Search over biaxial strain in the (100) plane for a prescribed density of MnCoP (Pnma)

This section describes a search for the biaxial strain in the (100) plane at which the calculated density of MnCoP (Pnma) equals 7.13 g/cm³ within 0.01 g/cm³. All runs used PET-OMat-S as implemented in UPET. Runs are available at -1.5, -1, -0.5 and 0 % and at no other settings.

We began at 0 %, which yields 7.10 g/cm³.

The current value is too low. As stretching a crystal usually lowers its density, the appropriate next setting is −0.5 %, and this yields 7.13 g/cm³. This lies within the tolerance, and the search ends here.